Determination of the biaxial strain in the (0001) plane that yields a prescribed minimum direct gap in Ce2SnPbO6 (R3)

At which biaxial strain in the (0001) plane does the minimum direct gap of Ce2SnPbO6 (R3) come to 1.450 eV, within 0.008 eV? This is determined below with PBE in CP2K 2026.2. Prior to these calculations, the structures were relaxed with PBEsol. The settings considered here are restricted to 0, +1, +2 and +3 %.

The first run, at +1 %, yields 1.491 eV. This value is too high, and a single run does not show in which direction to proceed, so a second run is made at +2 %. It gives 1.532 eV. From a straight line through the two most recent results, the target is expected at about 0.0 %. The run is made at 0 %, the nearest available setting, and gives 1.452 eV. This lies within the tolerance, and the search was concluded after three runs.

A complete list of the runs, arranged chronologically, is given in the following table.

```
strain (%)  minimum direct gap (eV)
1                             1.491
2                             1.532
0                             1.452
```